Matching a desired maximum zone-centre phonon frequency without LO shift within a set of crystals that contain indium

Suppose we need a crystal with a maximum zone-centre phonon frequency without LO shift of 358.1 cm⁻¹, within 20.0 cm⁻¹, from a set of 13 crystals that contain indium. Calculations with PET-MAD-S 1.6 in UPET 0.3.1 are done for one candidate after another. Earlier calculations provide the mean nearest-neighbour distance of each candidate, and we list these values here.

```
candidate   structure  mean nearest-neighbour distance (Å)
InAuSn2        P4/mmm                                 3.20
Ti4InGeC2       P-6m2                                 2.31
InTlAu2S4      P222_1                                 2.38
InAuTe2         I-42d                                 2.77
In4Te3S          Cmmm                                 2.92
InCuAu2       Heusler                                 2.80
LuInCu2       Heusler                                 2.81
GaIn2Sb2As       P3m1                                 2.66
MgGaInO4          R3m                                 1.98
AlIn2Sb2P        P3m1                                 2.65
Al4In2As5N       P3m1                                 2.35
GaIn4As2P3        R3m                                 2.53
AlIn2SbN2        Imm2                                 2.17
```

Since earlier results for crystals that contain indium show that a larger mean nearest-neighbour distance mostly goes with a lower maximum zone-centre phonon frequency without LO shift, this trend serves as a guide in the search.

The first candidate is LuInCu2, and its maximum zone-centre phonon frequency without LO shift comes out as 164.0 cm⁻¹.

That falls short, so a crystal with a smaller mean nearest-neighbour distance is next. For InTlAu2S4, with a mean nearest-neighbour distance of 2.38 Å, we find 341.2 cm⁻¹.

This crystal is the one we were looking for, found after two runs.